## Selecting from films with (110) faces on the basis of electron affinity

Which of 8 films with (110) faces has an electron affinity of 5.494 eV, within 0.060 eV? The electron affinity is calculated with rev-vdW-DF2 in CP2K 2026.2 for one candidate at a time. All structures had first been relaxed with PBEsol. Listed below is the band gap of each candidate, taken from earlier calculations.

| candidate | crystal structure | film | band gap (eV) |
|---|---|---|---|
| InAlN2(110) | I-42d | 10.0 Å | 1.01 |
| GaCuSe2(110) | I-42d | 4.0 Å | 1.79 |
| HfNiSi(110) | half-Heusler | 4.0 Å | 0.21 |
| GeS2(110) | I-42d | 5.9 Å | 1.89 |
| In2O3(110) | C2/m | 9.5 Å | 0.92 |
| ScCuSe2(110) | I-42d | 4.0 Å | 1.72 |
| MgSiN2(110) | I-42d | 4.9 Å | 1.92 |
| HfSnS4(110) | Imma | 7.7 Å | 0.88 |

Among films with (110) faces, a larger band gap has mostly gone with a smaller electron affinity in earlier results, and this guides the search.

First comes ScCuSe2(110), with an electron affinity of 3.886 eV.

Since the result is too low, the next candidate has a smaller band gap. This is HfSnS4(110), at 0.88 eV, and it gives 5.498 eV.

The target of 5.494 eV is met by HfSnS4(110), which gives 5.498 eV.